## Finding the biaxial strain in the (001) plane that gives LiInO (P4/mmm) the wanted density

The aim is to find the biaxial strain in the (001) plane at which LiInO (P4/mmm) reaches a density of 5.390 g/cm³, to within 0.010 g/cm³. We use PBE calculations, run in the unnamed plane-wave code. The workflow supports runs at 0, +0.5, +1 and +1.5 % and at no other settings.

We start at +1 %, which gives 5.412 g/cm³.

With the value too high at this point, the physics helps: stretching a crystal usually lowers its density. Following that, the next setting is +1.5 %, which gave 5.364 g/cm³.

This one does not resolve. The target, 5.390 g/cm³, falls between the results for the neighbouring settings +1 % and +1.5 %, and both are outside the tolerance. +1 % is the closer of the two, giving 5.412 g/cm³. A straight-line estimate places the target at about +1.23 %.